**Which of the crystals of space group Imm2 came closest to the wanted band gap**

In this example we had 14 crystals of space group Imm2 and wanted to find one with a band gap of 0.94 eV, within 0.10 eV. We calculated the band gap with PBE in SIESTA 5.4.2, one candidate at a time. As a first step, done beforehand, the crystal structures had been relaxed with r2SCAN.

The table below lists the mean atomic mass of each candidate, which was already known before the search.

```
candidate      mean atomic mass (u)
Hf2Ti3C2N3                     56.7
Si2GeSnO8                      31.3
Zr2TaNb2N5                     61.9
In3SbP2                        88.0
Si2SnCO8                       26.2
Lu2Sc2Ga2InN7                  56.6
YScAlN3                        33.8
Y2Sc2Ga2InN7                   44.3
Hf3MoN4                        85.9
HfTa2NbO8                      63.4
Si2SnPbO8                      42.5
NaLaZr2O6                      44.0
HfSi2SnO8                      40.1
TaNb2CN2                       67.8
```

We used a trend seen in earlier results for crystals of space group Imm2: those with a higher mean atomic mass mostly had a smaller band gap. This guided which candidate we picked.

1. Our first calculation was for HfTa2NbO8, which gave 0.00 eV.
2. Too low. We moved to a crystal with a lower mean atomic mass and chose Y2Sc2Ga2InN7, at 44.3 u. Its result was 1.08 eV.
3. The last value was too high, so we looked for a higher mean atomic mass. With 56.6 u, Lu2Sc2Ga2InN7 fit, and it gave 0.96 eV.

That was close enough, and we had found the crystal we were after.